The task in this exercise is to find the biaxial strain in the (001) plane that brings the volume per atom of BP (zinc blende) to 11.495 Å³, to within 0.050 Å³, using GFN1-xTB as implemented in tblite 0.8.0. Calculations are available only at the following settings: -3, -1.5, 0, +1.5 and +3 %.

We begin at 0 % and obtain 11.968 Å³.
So far the result is too high. We know that stretching a crystal usually gives it more volume. Following that, the next run uses −3 % and yields 11.468 Å³.
That value lies close enough to the target of 11.495 Å³, and the search stops after two runs.
An interpolated estimate for exactly 11.495 Å³ is about −2.84 %.